For 12 crystals that contain neodymium, the volume per atom is computed candidate by candidate with PBE in VASP 6.6.1 until one reaches 23.8 Å³ within 0.4 Å³. For guidance, the already known mean atomic mass of the candidates is tabulated below.

| candidate | mean atomic mass (u) |
|---|---|
| NdGa4Co2 (Cmcm) | 77.3 |
| NdMg2Ni9 (R-3m) | 60.1 |
| Nd2Mn2SiS8 (Cmcm) | 52.5 |
| NdFe4Sn2 (I4/mcm) | 86.4 |
| Nd2FeAs2 (Ibam) | 98.8 |
| NdMn2In9 (Cmmm) | 107.3 |
| Nd5Cr2C6 (R-3m) | 69.0 |
| NdGa2Co3 (P6/mmm) | 76.7 |
| NdNi2Sb2 (P4/nmm) | 101.0 |
| Nd3Al2Ni2Ge (Cmcm) | 84.6 |
| NdCrB4 (Pbam) | 39.9 |
| Nd3Ga4Co4 (I-43m) | 86.1 |

Among crystals that contain neodymium, previous calculations indicate that those with a higher mean atomic mass mostly have a larger volume per atom, which is used to select the next candidate.

The search starts with Nd3Ga4Co4: 18.5 Å³.

The last value lies below the target. Moving to a higher mean atomic mass, NdMn2In9 (107.3 u) is calculated, and 23.8 Å³ is obtained.

The crystal therefore matches the target of 23.8 Å³ within tolerance, after two runs.